A worked example: biaxial strain in the (001) plane and the density of Cr2Tl (I4/mmm)

For Cr2Tl (I4/mmm), we look for the biaxial strain in the (001) plane that gives a density of 11.774 g/cm³ (within 0.020 g/cm³). Calculations with PBEsol in the unnamed plane-wave code will tell us. Our choice is limited to -3, -1.5, 0, +1.5 and +3 %. Any other setting is outside what we can compute.

Run one, at 0 %, gives 11.663 g/cm³.
So far the value is too low. Since stretching a crystal usually lowers its density, the search moves to −3 %. That run gives 11.761 g/cm³.
That is within the tolerance, so the search ends.